# Search of crystals of space group Pmm2 that contain oxygen for a wanted density of states near the Fermi level

Among 8 crystals of space group Pmm2 that contain oxygen, one with a density of states near the Fermi level of 0.147 states/eV per atom, within 0.005 states/eV per atom, was to be found. Candidates were calculated one at a time with r2SCAN in GPAW 26.7.0. The following table lists the mean atomic mass of each candidate, as already known:

| candidate | mean atomic mass (u) |
|---|---|
| Sr2CdGeO5 | 49 |
| TlMo2BiO6 | 70 |
| TlW2BiO6 | 88 |
| Ba2ZnGeO5 | 55 |
| TiTaSn2O6 | 56 |
| Ba2CdGeO5 | 60 |
| Cr2TlBiO6 | 61 |
| Ba2HgGeO5 | 70 |

The candidates were chosen with the help of earlier results for crystals of space group Pmm2 that contain oxygen, in which a higher mean atomic mass mostly goes together with a higher density of states near the Fermi level.

1. A value of 0.258 states/eV per atom was obtained for TlMo2BiO6, the first candidate.
2. To bring the result down, Ba2ZnGeO5 was taken next, as its mean atomic mass of 55 u is lower. It gave 0.100 states/eV per atom.
3. A linear estimate from the last two results places the target at a mean atomic mass of about 59 u. The nearest remaining candidate is Ba2CdGeO5, at 60 u, which gave 0.148 states/eV per atom.

This agrees with the target of 0.147 states/eV per atom within the tolerance, and the search was concluded with this crystal. In total, three runs were made.